The question addressed here is which of 10 sheets that contain indium has a minimum direct gap of 1.4 eV, within 0.1 eV. The minimum direct gap is calculated with r2SCAN+D3(BJ) in VASP for one candidate at a time. The mean nearest-neighbour distance of each candidate, known from earlier calculations, is listed in the following table.

```
candidate           form  mean nearest-neighbour distance (Å)
InSb2S4Cl       2 layers                               2.5303
In2BiSbTe6  single layer                               2.9661
In2Te5          2 layers                               2.8134
In4Te2SeS   single layer                               2.6991
In2SbI      single layer                               2.9238
Ga2InSe3    single layer                               2.4997
InBi2SbTe6  single layer                               2.9962
GaIn5Se4S2      2 layers                               2.5504
In6TeSe2S3  single layer                               2.5820
InTe            3 layers                               2.8144
```

Among sheets that contain indium, a larger mean nearest-neighbour distance has mostly gone together with a smaller minimum direct gap in earlier results, which provides a guide for the search. For the first candidate, InBi2SbTe6, the result is 1.1 eV. The result is too low, so a candidate with a smaller mean nearest-neighbour distance is needed, and InTe, at 2.8144 Å, gives 1.2 eV. Since this is too low, a crystal with a smaller mean nearest-neighbour distance is taken next: In4Te2SeS, with a mean nearest-neighbour distance of 2.6991 Å, which gives 1.4 eV. This crystal is therefore the one that was sought, and the search ends here.